Of 15 films with (100) faces, I want the one whose minimum direct gap is 0.947 eV, within 0.090 eV. Calculations with PBE in VASP are done for one candidate at a time.

The following table shows the mean nearest-neighbour distance of the candidates, as obtained in earlier calculations.

```
candidate,crystal structure,film,mean nearest-neighbour distance (Å)
LiBeAs(100),–,"9 Å, Li at the surface",2.376
SnPbSe2(100),P4/nmm,6.5 Å,2.738
MgZnO2(100),C2/m,6.4 Å,2.122
Y2Si3N4O3(100),P-42_1m,3.8 Å,1.784
Mg3Br4F2(100),I4/mmm,15.7 Å,2.282
CdSnO3(100),C2/m,11.6 Å,2.102
Li2AgSb(100),Cmcm,12.1 Å,2.758
AlNO4(100),I-4,9.2 Å,1.417
Ga2SbP(100),Pmn2_1,4.1 Å,2.399
SrSnO3(100),Pnma,8.7 Å,2.131
LaSbTe(100),P4/nmm,8.8 Å,3.073
Zn4BeSe5(100),I-4m2,7.9 Å,2.365
AlIn4P5(100),Imm2,4.1 Å,2.436
ZrTiO4(100),C2/m,10.3 Å,1.981
Al2Ga3SbN6(100),–,"10 Å, Sb at the surface",1.906
```

Among films with (100) faces, the mean nearest-neighbour distance and the minimum direct gap have mostly moved in opposite directions in earlier results: where the mean nearest-neighbour distance is larger, the minimum direct gap is usually smaller. The search uses this as a guide.

The first candidate is Li2AgSb(100), and its minimum direct gap comes out as 0.429 eV. That is too low, so the next candidate should have a smaller mean nearest-neighbour distance: AlIn4P5(100), with 2.436 Å. It gives 1.911 eV. The last two results, on a straight line, call for a mean nearest-neighbour distance near 2.645 Å. SnPbSe2(100) comes closest with 2.738 Å and gives 0.989 eV. This is the crystal that was looked for, so the search ends here.